Target: a band gap of 2.036 eV, give or take 0.060 eV. Candidates: 11 crystals that contain nickel. Method: LDA+U in SIESTA, one crystal per run. Structure relaxation was done separately, with PBEsol.

Known beforehand, the mean atomic mass of the candidates:

| candidate | mean atomic mass (u) |
|---|---|
| RbTlNiF4 (I4mm) | 60.65 |
| MnNi3F8 (P2/m) | 31.92 |
| MnNiF4 (Cmmm) | 31.60 |
| TlNiAgF4 (I4mm) | 63.85 |
| NiCO3 (R-3c) | 23.74 |
| K2NiF4 (I4/mmm) | 30.41 |
| Ni3P2O8 (P2_1/c) | 28.16 |
| NaTlNiF4 (I4mm) | 51.72 |
| KNaNiF4 (I4mm) | 28.11 |
| NiWO4 (P2/c) | 51.09 |
| LiTlNiF4 (I4mm) | 49.43 |

For crystals that contain nickel, earlier results point one way: a higher mean atomic mass mostly comes with a smaller band gap. The choice of candidate follows this.

1. We start with MnNiF4, which gives 2.508 eV.
2. The result is above the target, so we move to a higher mean atomic mass. MnNi3F8 has 31.92 u and gives 2.824 eV.
3. MnNi3F8 moves us away from the target instead of toward it. The mean atomic mass alone does not settle it. We go on searching. Since that is too high, we pick a crystal with a higher mean atomic mass, namely LiTlNiF4 at 49.43 u. It gives 2.961 eV.
4. That is further off, although the mean atomic mass of LiTlNiF4 pointed the other way. So the mean atomic mass is only a guide. The search continues. Since that is too high, we pick a crystal with a higher mean atomic mass, namely TlNiAgF4 at 63.85 u. It gives 2.073 eV.

TlNiAgF4 gives 2.073 eV, which meets the target of 2.036 eV. That took four runs.